Tuning the mean nearest-neighbour distance of Ge3Sn2C3 (P3m1) by pressure

Using VASP with rev-vdW-DF2, we searched for the pressure that brought the mean nearest-neighbour distance of Ge3Sn2C3 (P3m1) to 2.0503 Å, within a tolerance of 0.0020 Å. Only the settings 0, 2, 4 and 6 GPa were available for the calculations.

The search began at 0 GPa, which gave 2.0636 Å. The value obtained so far was too high. Since pressure usually brings the atoms closer together, the search moved to 2 GPa, which gave 2.0543 Å. Since the last change was in the correct direction but too small, we continued to 4 GPa and obtained 2.0453 Å. Although the target of 2.0503 Å lay between the results for the neighbouring settings 2 GPa and 4 GPa, neither was within the tolerance, and the search therefore found no suitable setting. The best result was 2.0543 Å, for 2 GPa. Interpolating linearly between the two gave an estimate of about 2.9 GPa.